# A worked example: screening films with (100) faces by electron affinity

We have 10 films with (100) faces, and we want to find one with an electron affinity of 1.0 eV, within 0.1 eV. The electron affinity is calculated with vdW-DF-cx in SIESTA, one candidate at a time. These calculations did not relax the structures themselves. The structures had already been relaxed with PBE.

Here are the candidates together with their band gaps, taken from earlier calculations.

| candidate | crystal structure | film | band gap (eV) |
|---|---|---|---|
| BaClF(100) | P4/nmm | 4.4 Å | 6.278 |
| HfO2(100) | P4_2/nmc | 19.7 Å | 3.806 |
| Mg4ZnS5(100) | C2/m | 5.3 Å | 1.600 |
| AlGa2SbAs2(100) | I-4m2 | 4.2 Å | 1.146 |
| ZrTiO4(100) | P-42_1m | 4.8 Å | 3.517 |
| Al4InSb5(100) | Imm2 | 6.7 Å | 0.200 |
| In3AsP2(100) | I-4m2 | 4.3 Å | 1.706 |
| SiGe(100) | Pmma | 5.9 Å, H-capped | 1.654 |
| GeSnO4(100) | Cmmm | 13.1 Å | 0.576 |
| In4SeS5(100) | C2 | 9.7 Å | 0.832 |

When we choose among the candidates, a pattern from earlier results helps. In films with (100) faces, those with a larger band gap mostly have a smaller electron affinity.

We start with ZrTiO4(100), whose electron affinity comes out as 4.0 eV.

Since the value exceeds the target, the next candidate should have a larger band gap. The calculation for BaClF(100), whose band gap is 6.278 eV, gives 1.0 eV.

We can stop here: this crystal meets the target of 1.0 eV.